**Setting the volume per atom of Ce3ZrO8 (C2/c) by varying the biaxial strain in the (010) plane**

The aim here is to find the biaxial strain in the (010) plane at which the volume per atom of Ce3ZrO8 (C2/c) comes to 13.50 Å³, within 0.03 Å³. Each step is a PET-OMat-S calculation run in UPET. Calculations are available only at 0, +1.2, +2.4 and +3.6 %, so the answer has to be one of these settings.

The search opens with a run at 0 %, which gives 13.29 Å³. With the value too low, the relevant fact is that stretching a crystal usually gives it more volume. Accordingly the next run uses +2.4 %, giving 13.75 Å³. From a straight line through the two latest points, the target should lie at roughly +1.1 %. A run at +1.2 %, the nearest setting to this, yields 13.52 Å³. That is close enough to 13.50 Å³, and the search stops after three runs.